**Selecting from crystals that contain nitrogen by transverse speed of sound**

Find which of 12 crystals that contain nitrogen has a transverse speed of sound within 0.080 km/s of 2.964 km/s. Each candidate is calculated in turn, using SevenNet-l3i5 in SevenNet. The mean atomic mass, already known for each candidate, is listed below.

```
candidate   structure  mean atomic mass (u)
AlIn6N7          C2/m                  58.1
NbCrWN3           R32                  61.8
Y3GaN4          P-43m                  49.1
GaIn3As2N2         Pm                  74.0
Ti3C2N         I4/mmm                  30.3
Y6ScAlN8         C2/m                  44.8
YScIn2N4         P2/m                  52.4
TaNbCN             C2                  75.0
InAlN2          P-4m2                  42.5
Ta4VN5           I4/m                  84.5
ZrGeN2           R-3m                  48.0
Zr3InN4         Pm-3m                  55.6
```

For crystals that contain nitrogen, earlier results show the transverse speed of sound is mostly lower where the mean atomic mass is higher. That points the way. Candidate 1 is YScIn2N4, with a transverse speed of sound of 3.453 km/s. Above target, so the next candidate has a higher mean atomic mass. This is AlIn6N7, at 58.1 u, giving 3.003 km/s. That is close enough to the target, so this crystal is the answer.